Task: among 12 films with (11-20) faces, find one with an electron affinity of 4.487 eV, within 0.100 eV. Each candidate is calculated separately with PBE in Quantum ESPRESSO. Earlier calculations give the band gap of each candidate, listed in the table below.

```
candidate          crystal structure                   film  band gap (eV)
Al3Ga2As5(11-20)                 R3m                  6.1 Å            0.3
LaLuO3(11-20)                   P3m1                  3.8 Å            2.9
LuYO3(11-20)                   P-3m1                  5.4 Å            2.1
InBP2(11-20)                    P3m1                  3.7 Å            0.9
Al2SbAs(11-20)                  P3m1                  8.4 Å            1.3
AlGa2As2P(11-20)                P3m1                  8.0 Å            1.2
AlGaInP3(11-20)                 P3m1                  4.0 Å            2.0
CdPbSeS(11-20)                  P3m1                  8.1 Å            1.4
AlB2SbP2(11-20)                 P3m1                  7.2 Å            0.4
Mg2Sn2As3P(11-20)                  –  9 Å, P at the surface            0.6
ZnBeO2(11-20)                   P3m1                  8.9 Å            2.4
MgZn3SeS3(11-20)                 R3m                  9.9 Å            2.3
```

Among films with (11-20) faces, earlier results show that a larger band gap mostly goes with a smaller electron affinity. We use this to choose the next candidate.

1. Starting with InBP2(11-20), the result is 4.351 eV.
2. Since the result is too low, we pick a crystal with a smaller band gap, namely Mg2Sn2As3P(11-20) (0.6 eV), and get 4.532 eV.

Here the search ends, since this is the crystal we wanted.